Among 13 crystals of space group I-4 that contain oxygen, which reaches a minimum optical phonon frequency of 202 cm⁻¹ to within 7 cm⁻¹? UPET 0.3.1 calculations with PET-OMAD-S, one candidate at a time, will tell. The mean nearest-neighbour distance of each candidate is known from earlier calculations:

```
candidate  mean nearest-neighbour distance (Å)
CdSO4                                   1.6029
BaSrWMoO8                               1.9278
VBi2PO8                                 1.7693
SiGeO4                                  1.6496
SnSiO4                                  1.6859
BNO4                                    1.3921
BaCdWMoO8                               1.9126
CaMgW2O8                                1.8913
BPO4                                    1.4781
BAsO4                                   1.5149
ScPO4                                   1.6083
VBi2SbO8                                1.9131
AlPO4                                   1.5724
```

Guide for the choice: in earlier results for crystals of space group I-4 that contain oxygen, the minimum optical phonon frequency was mostly lower where the mean nearest-neighbour distance was larger. First run: BaSrWMoO8, giving 69 cm⁻¹. Below the target. Next is CdSO4, whose mean nearest-neighbour distance is smaller at 1.6029 Å, with a result of 74 cm⁻¹. The result is below the target. We move to a smaller mean nearest-neighbour distance and take BNO4 (1.3921 Å), which gives 294 cm⁻¹. A straight line through the last two results gives a target mean nearest-neighbour distance of about 1.4803 Å. BPO4, at 1.4781 Å, is the closest one left and yields 223 cm⁻¹. The linear estimate is a mean nearest-neighbour distance of about 1.5035 Å. Of the remaining candidates, BAsO4 comes closest with 1.5149 Å, and it gives 205 cm⁻¹. This crystal is the one sought, and the search ends here.